I need the biaxial strain in the (0001) plane at which CuAuSn2 (P-3m1) has a strain normal to the plane of 0.653 %, with a tolerance of 0.100 %. To find it I ran PET-MAD-S 1.6 calculations in UPET 0.3.1 at several settings. My runs are limited to -1.6, -0.8, +0.8 and +1.6 %.

The first run, at +1.6 %, gives -1.075 %.

The value so far is too low. Since a crystal that is stretched in a plane usually gets thinner across it, I moved to +0.8 %, which gave -0.561 %.

The straight line through the last two results meets the target at about -1.09 %. At -0.8 %, the closest setting, the result is 0.617 %.

This is close enough to the target of 0.653 %, and the search ends after three runs.